Which of 11 crystals that contain sulfur has an effective hole mass of 0.54 mₑ, within 0.04 mₑ? The effective hole mass is calculated for one candidate at a time with r2SCAN+D3(BJ) in the unnamed plane-wave code. Values of the band gap from earlier calculations are given for each candidate in the table below.

| candidate | structure | band gap (eV) |
|---|---|---|
| PtSnSe2S2 | Pm | 0.948 |
| Sc2CuAgS4 | I-42m | 1.606 |
| GaIn3Se3S | Pm | 0.970 |
| Cd3SeS2 | Imm2 | 1.341 |
| As3PS6 | Pm | 0.768 |
| Zr2SeS3 | Cm | 1.018 |
| Cd5Te2Se2S | R3m | 0.456 |
| Zr2Hf3Se7S3 | P3m1 | 0.555 |
| ThSe2S | Pm | 1.468 |
| Bi4Te3S3 | P2/m | 0.436 |
| Ga2Se2S3 | C2/m | 1.356 |

The choice is guided by earlier results for crystals that contain sulfur, in which a larger band gap is mostly accompanied by a larger effective hole mass.

For Sc2CuAgS4, the first candidate, the effective hole mass comes out at 1.28 mₑ. The result exceeds the target. The next candidate is therefore As3PS6, whose band gap is smaller at 0.768 eV, and it yields 0.56 mₑ. That result is within the tolerance, and this crystal is therefore the one sought.